This section searches 16 crystals of space group Amm2 for one whose density is 8.515 g/cm³, within 0.300 g/cm³. Each candidate is calculated separately with LDA in VASP 6.6.1.

For each candidate, the mean atomic mass is known in advance. The values are:

| candidate | mean atomic mass (u) |
|---|---|
| BaHfPt2 | 176 |
| MgZn3O4 | 36 |
| Nb2Co5Ir | 84 |
| CuAu | 130 |
| TiTa2CN2 | 75 |
| ZrHfCo4Si3Ge | 66 |
| Zn5Cu3O8 | 40 |
| Hf2SnPbO6 | 78 |
| ZrTiPb2O6 | 65 |
| WSnO5 | 55 |
| Mg3Zr3Tl2 | 94 |
| BaZr2PbO6 | 62 |
| CaHfPt2 | 152 |
| Cu3Au3Sn2 | 127 |
| KHf2AlO6 | 52 |
| Ba2ZrTiO6 | 51 |

Earlier results for crystals of space group Amm2 show that a higher mean atomic mass mostly goes with a higher density. This tendency guided the choice of candidates.

The first calculation, for TiTa2CN2, yields a density of 11.198 g/cm³. To lower the result, a candidate with a lower mean atomic mass is selected: Zn5Cu3O8 (40 u), giving 6.004 g/cm³. A linear estimate from the last two results places the target near a mean atomic mass of 57 u. The closest remaining candidate is WSnO5 (55 u), which gives 6.595 g/cm³. Since the result is too low, ZrHfCo4Si3Ge is chosen next for its higher mean atomic mass of 66 u. Its calculated value is 8.417 g/cm³. Its value lies within the tolerance, and it is thus the crystal sought.